**Search among crystals of three elements by longitudinal speed of sound**

Which of 8 crystals of three elements has a longitudinal speed of sound of 6.213 km/s, within 0.080 km/s? The longitudinal speed of sound is calculated for one candidate at a time with r2SCAN in the unnamed code.

Known values of volume per atom, from earlier calculations, are collected in the table below for all candidates.

| candidate | volume per atom (Å³) |
|---|---|
| CdPbAs2 (I-42d) | 29.993 |
| In5Sb2P3 (I-4m2) | 29.288 |
| HfTi3C4 (P4/mmm) | 10.793 |
| AlIn3N4 (Pm) | 14.155 |
| Nb6BiSb (Pm-3) | 18.798 |
| PtRhMo2 (P4mm) | 15.028 |
| GaIn5P6 (P31m) | 24.755 |
| SnSO (P2_13) | 15.671 |

Since earlier results for crystals of three elements show a lower longitudinal speed of sound mostly where the volume per atom is larger, the candidates are chosen with this in mind. Starting with GaIn5P6, the calculation gives 5.083 km/s. Since the result is too low, the next candidate has a smaller volume per atom. Nb6BiSb, with 18.798 Å³, gives 5.330 km/s. Too low. Moving to a smaller volume per atom, the next choice is AlIn3N4 (14.155 Å³), which yields 6.260 km/s. That is close enough to 6.213 km/s, so the search stops after three runs.